The question is which of 14 films with (11-20) faces has a surface energy of 1.10 J/m², within 0.05 J/m². The surface energy is calculated for one candidate at a time with EAM in LAMMPS 22 Jul 2025.

The table below lists the mean nearest-neighbour distance for each candidate, taken from earlier calculations.

| candidate | crystal structure | film | mean nearest-neighbour distance (Å) |
|---|---|---|---|
| Al3Ni(11-20) | R-3m | 4.2 Å | 2.569 |
| AlCuAg(11-20) | P3m1 | 7.0 Å | 2.622 |
| TaWMo(11-20) | P3m1 | 6.8 Å | 2.726 |
| AlAg(11-20) | WC type | 7.3 Å | 2.757 |
| CoCu2Ag(11-20) | P3m1 | 5.2 Å | 2.502 |
| AlNi(11-20) | P3m1 | 4.1 Å | 2.483 |
| Ni4PdPt2(11-20) | R3m | 4.0 Å | 2.505 |
| Al3Cu3Ag(11-20) | R3m | 6.9 Å | 2.614 |
| Cu2Ag(11-20) | P-3m1 | 6.7 Å | 2.541 |
| MgPb3(11-20) | P-6m2 | 7.0 Å | 3.263 |
| Cu4Ag3Pt(11-20) | R3m | 6.8 Å | 2.583 |
| Al6Ag(11-20) | R-3 | 7.5 Å | 2.753 |
| FeNiPt(11-20) | P3m1 | 4.0 Å | 2.500 |
| FeCo(11-20) | R-3m | 5.1 Å | 2.453 |

The choice of candidates is guided by earlier results for films with (11-20) faces, in which a larger mean nearest-neighbour distance has mostly gone together with a lower surface energy.

TaWMo(11-20) was calculated first and gives a surface energy of 2.29 J/m². Being too high, this calls for a candidate with a mean nearest-neighbour distance that is larger. MgPb3(11-20), at 3.263 Å, gives 0.43 J/m². That is too low, so the next candidate should have a mean nearest-neighbour distance that is smaller: AlAg(11-20), with 2.757 Å. It gives 1.12 J/m². This is the one we were after, which ends the search after three runs.